We determine, through calculations with LDA in CP2K, the biaxial strain in the (001) plane at which the volume per atom of AlGaIn3As3P2 (Cm) equals 24.968 Å³ within 0.040 Å³. Runs were possible at 0, +1, +2 and +3 % and at no other settings, which limits the question to these points.

The first run, at 0 %, gives 24.235 Å³. The value so far was too low. Because stretching a crystal usually gives it more volume, the next run used +1 %, which gave 24.479 Å³. A straight line through the last two runs reaches the target at about +3.0 %. The nearest available setting is +3 %, which gives 24.943 Å³. That is close enough to the target of 24.968 Å³, and the search is complete after three runs.